This part asks at which pressure the bulk modulus of CaMg2Bi2 (P-3m1) comes to 40.27 GPa, with a tolerance of 0.80 GPa. To answer this, calculations were run with PET-OMAD-S in UPET 0.3.1. Only a fixed set of settings is available for the runs, namely 0, 1, 2 and 4 GPa.

The first run, at 4 GPa, gives 51.95 GPa.

Since the first result was too high and it came from the setting at the very end of the range, the search had to move in the only direction left. This led to 2 GPa, which gave 45.87 GPa.

From the last two runs, a straight line would reach the target near 0.2 GPa. Since the nearest available setting is 0 GPa, the next run uses it and gives 35.42 GPa.

A straight line through the last two runs reaches the target at about 0.9 GPa. The nearest setting available is 1 GPa, which gives 40.58 GPa.

With this value inside the tolerance, the search is finished.